For BaSrHfSnO6 (Pmmm), which strain along [010] under uniaxial stress gives a minimum direct gap of 4.41 eV? A result within 0.01 eV counts. We find out with r2SCAN in VASP. Pick from -1.6, -0.8, 0, +0.8 and +1.6 %. Those are the only settings we can run.

The first try is at 0 %, and it gives 4.33 eV. We are below the target, but one run gives no direction. The second run, at −1.6 %, gives 4.42 eV. Good, that is within the tolerance. No more runs are needed.